Using PBE+D3(BJ) in VASP, we look for the pressure that gives ReMoS4 (P-3m1) a mean nearest-neighbour distance of 2.393 Å, within 0.001 Å. We are restricted to the settings 0, 1, 2 and 4 GPa, since these are the only ones for which calculations can be run.

Starting at 4 GPa, we find 2.385 Å.

It helps here to recall that pressure usually brings the atoms closer together. The value obtained so far is too low, so the next run uses 2 GPa, on the side this indicates, and yields 2.390 Å.

The last two runs, joined by a straight line, point to roughly 0.8 GPa. At 1 GPa, the nearest available setting, the result is 2.393 Å.

This lies within the tolerance of the target, so the search ends after three runs.